Calculations with r2SCAN in VASP 6.6.1, done one candidate at a time, are used to find which of 12 crystals of space group Cm has a mean nearest-neighbour distance of 1.79 Å within 0.03 Å. For every candidate the mean atomic mass is already available:

| candidate | mean atomic mass (u) |
|---|---|
| NbW2Si5Ge | 75 |
| MnCdSe2 | 81 |
| GeSn4Pb7 | 166 |
| HfTiTa2Si8 | 68 |
| TaVMoO8 | 41 |
| Ga3InSbN3 | 61 |
| Ge8Te5Se3 | 91 |
| Ta2W4C3N3 | 98 |
| Au3SiSn3 | 139 |
| Ge4SnTe4Se | 100 |
| MnCdTe2 | 106 |
| Si5Ge3Sn2 | 60 |

Among crystals of space group Cm, a higher mean atomic mass has mostly gone with a larger mean nearest-neighbour distance in earlier results, and the search uses this to choose.

A first calculation, for GeSn4Pb7, yields 2.86 Å. Since the result exceeds the target, Si5Ge3Sn2 follows, its mean atomic mass being lower at 60 u. The result is 2.42 Å. Too high a value calls for a lower mean atomic mass. The candidate TaVMoO8, with 41 u, is calculated next and gives 1.79 Å. With this result, the crystal sought has been found, and the search stops after three runs.